Screening of crystals with the Heusler structure for a chosen minimum optical phonon frequency

The task was to identify, among 16 crystals with the Heusler structure, a crystal with a minimum optical phonon frequency of 116.22 cm⁻¹ ± 4.00 cm⁻¹. I calculated candidates one by one using PET-OMat-S in UPET 0.3.1. The table below gives the mean nearest-neighbour distance of each candidate, taken from earlier calculations.

| candidate | mean nearest-neighbour distance (Å) |
|---|---|
| MnAlAu2 | 2.76 |
| TiFe2Sn | 2.62 |
| Cd2AgRh | 2.86 |
| MnRu2Ge | 2.60 |
| Li2MgTl | 2.92 |
| VNi2Sb | 2.63 |
| Al2NiAg | 2.64 |
| ZnCu2Ge | 2.62 |
| NaLi2P | 2.70 |
| TiCo2Hg | 2.63 |
| AlCu2Ru | 2.56 |
| Li2CdPd | 2.72 |
| Al2CuRh | 2.60 |
| AlNi2Ge | 2.51 |
| Ni2RuPb | 2.66 |
| MnNi2Sn | 2.62 |

Among crystals with the Heusler structure, earlier results indicate that a larger mean nearest-neighbour distance usually comes with a lower minimum optical phonon frequency. This tells me which candidate to try. I started with Cd2AgRh and obtained 98.68 cm⁻¹. The result is below the target. Next came MnAlAu2, with a smaller mean nearest-neighbour distance of 2.76 Å, which gave 80.54 cm⁻¹. Against the rule of thumb, MnAlAu2 moved away from the target. Since the mean nearest-neighbour distance does not decide everything, I carried on. To bring the value up, I picked Ni2RuPb, with a smaller mean nearest-neighbour distance (2.66 Å), and got 116.57 cm⁻¹. This crystal is the one I was looking for.